For SiO2 (C2/c), we vary the share of O replaced by Br until the maximum gap near the Fermi level matches 3.29 eV to within 0.10 eV, calculated with HSE06 in the unnamed plane-wave code. The accessible settings are restricted to 0, 2.78, 4.17 and 8.33 %.

The search begins at 0 %, with a result of 7.61 eV. The first run used a setting at one end of the available range and gave a value above the target, so only settings on one side remain. The next run, at 2.78 %, gives 3.36 eV. The result is close enough to the target of 3.29 eV, so no further runs are needed.